### The biaxial strain in its plane at which Sb2Te3 (single layer) reaches a target ionisation energy

At which biaxial strain in its plane does the ionisation energy of Sb2Te3 (single layer) reach 4.948 eV, within 0.006 eV? PBE+D3(BJ) calculations in GPAW answer this. Only -1, -0.5, 0, +0.5 and +1 % are available as settings for the runs.

The search begins at 0 %, which gives 4.905 eV. The result lies below the target. To find the direction, we run at -1 %, which yields 4.749 eV. Through the last two results, a straight line hits the target near +0.28 %. At +0.5 %, the nearest setting we can use, we get 4.936 eV. That moves toward the target but falls short, so the next run is at +1 %, which yields 4.968 eV. The target 4.948 eV lies between the results for +0.5 % and +1 %, which are neighbouring settings, but neither result falls within the tolerance. The closest is +0.5 %, with 4.936 eV. A straight line between the two results reaches the target at about +0.69 %.